Biaxial strain in the (001) plane needed for TaWMo3 (Cm) to reach a target mean nearest-neighbour distance

Calculations with r2SCAN in VASP 6.6.1 were run to find the biaxial strain in the (001) plane that brought the mean nearest-neighbour distance of TaWMo3 (Cm) to 2.7017 Å within 0.0040 Å. Only the settings -3.6, -2.4, -1.2 and 0 % were available for runs.

The starting point was 0 %. The result was 2.7279 Å. It was known that stretching a crystal usually moves its atoms apart. As the current value was too high, the search moved to -1.2 %, which gave 2.6999 Å. That value lay within the tolerance, and the search was closed. The runs, interpolated, gave about -1.12 % as the setting for exactly 2.7017 Å.